At which strain along [100] under uniaxial stress does the effective electron mass of HfSiO4 (Ima2) come to 2.33 mₑ, within 0.02 mₑ? I tried to answer this with AM05 calculations in SIESTA 5.4.2. The atomic positions and cells had been relaxed with PBE before I ran these calculations. Only the following settings could be computed: -1, -0.5, 0, +0.5 and +1 %.

The first calculation, at 0 %, comes out at 2.22 mₑ. Too low, but a single run does not show which way the value moves. A second run at -0.5 % gives 2.30 mₑ. Right direction, not far enough. The next run, at -1 %, gives 2.38 mₑ. In the end no setting did the job. -1 % and -0.5 % are neighbours in the range, and the target of 2.33 mₑ lies between their results, but neither lands within the tolerance. The closer of the two is -0.5 %, with 2.30 mₑ. A straight line between them would reach the target at about -0.69 %.

Here is the full record of those runs, in the order they were made.

```
strain (%)  electron mass (mₑ)
0                         2.22
-0.5                      2.30
-1                        2.38
```